For GaIn5P6 (P3m1), the question is which biaxial strain in the (0001) plane gives a minimum direct gap of 0.34 eV, to within 0.01 eV. It is answered with WC calculations in GPAW. All structures were relaxed with r2SCAN before these calculations. No settings other than -2, -1, 0, +1 and +2 % are available for calculation.

The search starts at 0 %, which gives 0.39 eV. This lies above the target, and one point gives no direction. A second run at -2 % returns 0.47 eV.

Drawing a straight line through the last two results gives about +1.3 %, so the next run is at +1 %, the nearest setting. It gives 0.33 eV. That meets the target of 0.34 eV within the tolerance, and the search stops after three runs.

For reference, the runs are tabulated here in the sequence in which they were made.

| strain (%) | minimum direct gap (eV) |
|---|---|
| 0 | 0.39 |
| -2 | 0.47 |
| 1 | 0.33 |